One at a time, candidates from 11 crystals with the cubic perovskite structure that contain oxygen are calculated with MACE-MPA-0 in MACE 0.3.16, until one shows a lattice parameter a of 3.8803 Å within 0.0200 Å. The table below gives the mean atomic mass of every candidate, which is known in advance.

| candidate | mean atomic mass (u) |
|---|---|
| NdNiO3 | 50.19 |
| YAlO3 | 32.78 |
| LuGaO3 | 58.54 |
| PbZrO3 | 69.28 |
| ZrSnO3 | 51.59 |
| EuNbO3 | 58.57 |
| BaBiO3 | 78.86 |
| LaFeO3 | 48.55 |
| ScAgO3 | 40.16 |
| LaScO3 | 46.37 |
| GdAlO3 | 46.45 |

Earlier results for crystals with the cubic perovskite structure that contain oxygen show that those with a higher mean atomic mass mostly have a larger lattice parameter a. This guides the choice of the next candidate. For the first candidate, PbZrO3, the result is 4.2071 Å. The result is above the target. The next candidate, GdAlO3, has a lower mean atomic mass of 46.45 u and gives 3.7334 Å. On a straight line through the two latest results, the target corresponds to a mean atomic mass near 53.53 u. Next is ZrSnO3, the closest of those left at 51.59 u. It gives 4.1876 Å. A linear estimate places the target at a mean atomic mass of about 48.11 u. The nearest candidate still available is LaFeO3, with 48.55 u, and its result is 3.9521 Å. The search ended without a match. Judging by the results so far and the rule that guided the search, the wanted crystal should have a mean atomic mass between 46.45 u and 48.55 u, but none of the untried candidates falls in that range. The closest result was that of LaFeO3, at 3.9521 Å.